## Search over shear strain between [001] and [100] for a target mean nearest-neighbour distance of NiRu (P4/mmm)

Target: mean nearest-neighbour distance of NiRu (P4/mmm) equal to 2.523 Å, within 0.002 Å. The shear strain between [001] and [100] needed is found from PBEsol calculations in VASP 6.6.1. Only the settings 0, +1.5, +3 and +4.5 % are available for calculation.

At 0 %, 2.563 Å is obtained. +3 % was chosen next, because the first run, made at one end of the range, had given a value that was too high and left settings on only one side. It gave 2.536 Å. A straight line through the last two runs reaches the target at about +4.4 %. The nearest available setting, +4.5 %, gives 2.522 Å. This is within the tolerance, and the search ends.